A crystal with a chosen density among crystals of space group P6/mmm

The task is to find which of 15 crystals of space group P6/mmm has a density of 2.479 g/cm³, within 0.300 g/cm³. The density is calculated for one candidate at a time, with BLYP in the unnamed code. For all candidates, the mean atomic mass is known in advance. The values follow.

<table>
<tr><th>candidate</th><th>mean atomic mass (u)</th></tr>
<tr><td>Pb</td><td>207</td></tr>
<tr><td>Cs</td><td>133</td></tr>
<tr><td>Si</td><td>28</td></tr>
<tr><td>Pt</td><td>195</td></tr>
<tr><td>Se</td><td>79</td></tr>
<tr><td>Be</td><td>9</td></tr>
<tr><td>Ca</td><td>40</td></tr>
<tr><td>Sb</td><td>122</td></tr>
<tr><td>Ba</td><td>137</td></tr>
<tr><td>Fe</td><td>56</td></tr>
<tr><td>Cu</td><td>64</td></tr>
<tr><td>B</td><td>11</td></tr>
<tr><td>Co</td><td>59</td></tr>
<tr><td>Sn</td><td>119</td></tr>
<tr><td>MgB2</td><td>15</td></tr>
</table>

Earlier results cover crystals of space group P6/mmm. In them, a higher density usually accompanies a higher mean atomic mass. That trend guides which candidate comes next.

1. A first calculation for Fe gives 8.544 g/cm³.
2. The result is above the target. So a crystal with a lower mean atomic mass comes next: B, at 11 u. It yields 2.575 g/cm³.

This is the crystal sought. The search is complete.